# Searching over the biaxial strain in the (010) plane for a target volume per atom in SiCO4 (P2_1)

At what biaxial strain in the (010) plane does the volume per atom of SiCO4 (P2_1) reach 10.600 Å³, to within 0.020 Å³? We answer this with calculations using r2SCAN in VASP. The set of available settings is limited to 0, +0.8, +1.6 and +2.4 %.

The first run, at +2.4 %, gives 11.069 Å³.

The value so far is too high. Since stretching a crystal usually gives it more volume, the next setting should be +1.6 %, which gives 10.910 Å³.

A straight line through the last two runs reaches the target at about +0.04 %. The nearest available setting is 0 %, which gives 10.600 Å³.

As this falls within the tolerance, we stop the search, having made three runs in total.

All of the runs mentioned in this section are set out in the table below, in order of when they were carried out.

| strain (%) | volume per atom (Å³) |
|---|---|
| 2.4 | 11.069 |
| 1.6 | 10.910 |
| 0 | 10.600 |